Calculations with PET-OMAD-S in UPET 0.3.1 determine the density of 14 crystals that contain germanium, one at a time, until one comes to 3.04 g/cm³, within 0.30 g/cm³.

For each candidate, the mean atomic mass is known in advance:

```
candidate      structure  mean atomic mass (u)
Hf2Si4Ge3C3         P3m1                 60.27
Si7Ge                 R3                 33.65
CaAl2Ge2           P-3m1                 47.86
Si2Ge              P-3m1                 42.93
BaGe            P6_3/mmc                104.98
Si5Ge3              Amm2                 44.79
Si6Ge5Sn              Cm                 54.20
BeGeP2              P3m1                 35.90
Hf4SiGeSn2O16      P-4m2                 54.50
Si9GeC2               Cm                 29.12
TiGe2               Immm                 64.38
Ti3Mo3Ge5             Cm                 72.24
Hf2SiGe3              C2                100.49
Pt6SiGeSn            P-6                154.43
```

Earlier results for crystals that contain germanium show that those with a higher mean atomic mass mostly have a higher density. This trend guided the choice of candidates. A first calculation for TiGe2 yields 6.83 g/cm³. The target lies below this value, so Si9GeC2, at a lower mean atomic mass of 29.12 u, is calculated next: 2.95 g/cm³. This is the crystal that was looked for, and the search ends.